### Which thickness of a film with (10-10) faces gives NiTe2 (CdI2 type) the wanted surface energy

This search looks for the thickness of a film with (10-10) faces at which the surface energy of NiTe2 (CdI2 type) comes to 0.527 J/m², within 0.005 J/m², using PBEsol in VASP 6.6.1. The search is limited to the settings 6.7, 10, 13.3 and 16.6 Å.

A first run at 10 Å returns 0.609 J/m². This is too high, and one run does not show which way to move, so the second run goes to 16.6 Å. It gives 0.630 J/m². Reversing the direction, we try 6.7 Å and get 0.526 J/m². This value falls within the tolerance, and the search concludes.